The question is which pressure gives Al3NiPt (P3m1) a density of 7.571 g/cm³, to within 0.040 g/cm³. I answered it with CHGNet 0.3.0 calculations in the chgnet package. Runs are only available at 0, 4, 8, 12 and 16 GPa.

First run at 0 GPa, result 7.351 g/cm³. So far the result is too low. Because pressure raises the density, the setting moves to 4 GPa, which gives 7.572 g/cm³. That is within the tolerance, so the search stops here. An interpolation between the runs puts exactly 7.571 g/cm³ at about 3.98 GPa.